At which share of Sc replaced by Ti does the Poisson's ratio of ScRu (CsCl type) reach 0.2847, within 0.0030? PET-OMAD-S calculations in UPET 0.3.1 answer this. Only 0, 25, 50, 75 and 100 % are available as settings for the runs.

A first run at 50 % returns 0.3159.

The value is too high. A single run cannot show the direction, so a second run at 100 % follows and gives 0.2857. With this run the target 0.2847 is met within the tolerance. The search is complete after two runs.